At which strain along [010] under uniaxial stress does Al5InP6 (Cm) reach a mean nearest-neighbour distance of 2.4066 Å, within 0.0005 Å? We determine this by GFN1-xTB calculations with tblite. The runs can only be carried out at the following settings: -3, -2, -1 and 0 %.

We begin with 0 %, which yields 2.4141 Å. Known from physics: stretching a crystal usually moves its atoms apart. With the current value too high, the search moves to −2 % and obtains 2.4069 Å. The result is within the tolerance, which completes the search. In total we made two runs.